**Selection of crystals of space group Pmm2 by density**

Which of 12 crystals of space group Pmm2 has a density of 6.935 g/cm³, within 0.300 g/cm³? The density is calculated for one candidate at a time with PBEsol in VASP. The mean atomic mass of each candidate is already known:

| candidate | mean atomic mass (u) |
|---|---|
| Cu6GeSn | 72 |
| NbPb2SbO6 | 73 |
| MnCo2Ni4Pt | 75 |
| Ag3Au3Sb2 | 145 |
| InAgAuSn | 135 |
| Ti3MoSi2Ge2 | 55 |
| NbAl4Ag2Mo | 64 |
| SrMgHfPbO6 | 59 |
| HfTa2NbC4 | 85 |
| HgPbTeS | 142 |
| InNi6CuAu4 | 110 |
| GaAl3N4 | 26 |

The choice is guided by earlier results for crystals of space group Pmm2, in which the density is mostly higher where the mean atomic mass is higher.

The first candidate, MnCo2Ni4Pt, gives a density of 11.180 g/cm³. The value is too high. GaAl3N4 is calculated next, because its mean atomic mass of 26 u is lower. The result is 4.243 g/cm³. A straight line through the last two results puts the target at a mean atomic mass of about 45 u. Of those left, Ti3MoSi2Ge2 comes nearest (55 u) and gives 6.082 g/cm³. Since the value is too low, NbAl4Ag2Mo follows, with its higher mean atomic mass of 64 u. The result is 6.685 g/cm³. This crystal meets the criterion, and the search concludes after four runs.